We sought, among 13 films with (001) faces that contain aluminium, a crystal with a surface energy of 0.93 J/m², within 0.05 J/m². The surface energy was calculated for one candidate at a time with PET-OMat-S in UPET. Each candidate's mean nearest-neighbour distance is already known from earlier calculations, and the values are tabulated as follows.

\begin{tabular}{lrrr}
\hline
candidate & crystal structure & film & mean nearest-neighbour distance (Å) \\
\hline
AlMoB(001) & Cmcm & 6.2 Å & 2.142 \\
MnAl2ReSn2(001) & P-4m2 & 12.2 Å & 2.665 \\
AlCoRu(001) & Cmcm & 4.2 Å & 2.469 \\
Al3Ru2(001) & I4/mmm & 14.4 Å & 2.545 \\
Al5Co(001) & P2/m & 13.0 Å & 2.585 \\
Al2Cu(001) & P2/m & 19.7 Å & 2.627 \\
Al(001) & fcc & 10.1 Å & 2.853 \\
MnAlGe(001) & P4/nmm & 17.5 Å & 2.568 \\
Al2Ga(001) & I4/mmm & 11.7 Å & 2.874 \\
AlRu(001) & P2\_13 & 9.5 Å & 2.485 \\
AlPt(001) & P2\_13 & 7.3 Å & 2.547 \\
MgAlPt2(001) & P2\_1 & 10.0 Å & 2.581 \\
TaAl12(001) & Im-3 & 7.7 Å & 2.721 \\
\hline
\end{tabular}

Earlier results for films with (001) faces that contain aluminium show that those with a larger mean nearest-neighbour distance mostly have a lower surface energy, and this trend was used to guide the choice of candidates.

The first calculation, for TaAl12(001), yields a surface energy of 1.09 J/m².

The value lies above the target. The next candidate, Al(001), has a larger mean nearest-neighbour distance of 2.853 Å and yields 0.90 J/m².

This crystal meets the requirement, and no further candidates were examined.